# Electron affinity search among films that contain phosphorus

The electron affinity of 10 films that contain phosphorus is calculated one by one with r2SCAN+rVV10 (unnamed code) until one reaches 3.540 eV within 0.040 eV.

Band gap for each candidate, from earlier calculations:

| candidate | crystal structure | film | band gap (eV) |
|---|---|---|---|
| ZnSnAsP(010) | Cc | 8.1 Å | 0.78 |
| Al4SbAsP2(11-20) | R3m | 8.0 Å | 1.20 |
| Al5As3P2(11-20) | R3m | 8.0 Å | 1.56 |
| Al2PN(11-20) | P3m1 | 10.5 Å | 1.36 |
| Li3PS4(100) | I-42m | 8.3 Å | 2.41 |
| In3SbAsP(100) | Imm2 | 8.7 Å | 0.91 |
| BP(110) | zinc blende | 11.3 Å | 0.46 |
| Al4As3P(10-10) | – | 14 Å, P at the surface | 1.93 |
| AlGaIn3P5(010) | Cm | 8.1 Å | 1.57 |
| YPO4(110) | I4_1/amd | 12.2 Å | 5.44 |

Earlier results for films that contain phosphorus show that a larger band gap mostly goes with a smaller electron affinity. This guides the choice of candidates here.

Run 1, Al2PN(11-20): electron affinity 3.819 eV.

Above target. The next candidate, Al4As3P(10-10), has a larger band gap of 1.93 eV and returns 3.800 eV.

Above target, so larger band gap next: Li3PS4(100), band gap 2.41 eV, gives 3.559 eV.

This is the crystal sought. Search closed.